At what strain along [11-20] under uniaxial stress does BN (P-6m2) have a maximum zone-centre phonon frequency without LO shift of 1418.7 cm⁻¹, to within 1.0 cm⁻¹? I find out with calculations in SIESTA, using LDA. I can only run calculations at the following settings: -1, -0.5, 0, +0.5 and +1 %.

The run at 0 % comes first and gives 1423.0 cm⁻¹. Too high. To find the direction I need a second point, and at -0.5 % I obtain 1436.3 cm⁻¹. Since the last step led away from the target, the next run is at +1 %, on the other side. It gives 1408.3 cm⁻¹. Drawing a straight line through the two latest results, I expect the target at roughly +0.44 %. The nearest setting I can use is +0.5 %. It gives 1415.6 cm⁻¹. The target of 1418.7 cm⁻¹ lies between the results for 0 % and +0.5 %, which are neighbouring settings, but neither result is within the tolerance. The closest is +0.5 %, with 1415.6 cm⁻¹. A straight line between the two results reaches the target at about +0.29 %.